## Finding the biaxial strain in the (100) plane at which PtS (P4_2/mmc) reaches a target density

To find the biaxial strain in the (100) plane that brings the density of PtS (P4_2/mmc) to 10.37 g/cm³ (tolerance 0.03 g/cm³), we ran a series of PBEsol calculations in GPAW. Only the settings -3, -1.5, 0, +1.5 and +3 % are accessible in the present set of runs.

We started at -3 %, which gives 10.61 g/cm³.

At this stage the result was too high. It is known that stretching a crystal usually lowers its density, so -1.5 % was chosen next, giving 10.44 g/cm³.

Moving further in the same direction, to +1.5 %, yields 10.12 g/cm³.

The target lies between the results at -1.5 % and +1.5 %, so 0 % was tried next. It gives 10.28 g/cm³.

No setting reached the target of 10.37 g/cm³. The neighbouring settings -1.5 % and 0 % bracket it, but neither result lies within the tolerance. The closest is -1.5 %, with 10.44 g/cm³, and linear interpolation between the two results places the target at about -0.8 %.